Finding the biaxial strain in the (010) plane that gives HfTiO4 (Pc) a chosen minimum direct gap

At which biaxial strain in the (010) plane does the minimum direct gap of HfTiO4 (Pc) come to 3.420 eV, within 0.007 eV? The following runs with PBEsol in VASP 6.6.1 settle this. The workflow can run calculations only at -1.5, -1, -0.5 and 0 %.

We start at 0 % and obtain 3.365 eV. Since the first run already sat at one end of the range and fell short, the search can only continue in one direction. The next run uses -0.5 % and returns 3.423 eV. Since this is close enough to 3.420 eV, within the tolerance, no further runs are needed. The search took two runs in total. An interpolation between the runs puts the exact value of 3.420 eV at about -0.474 %.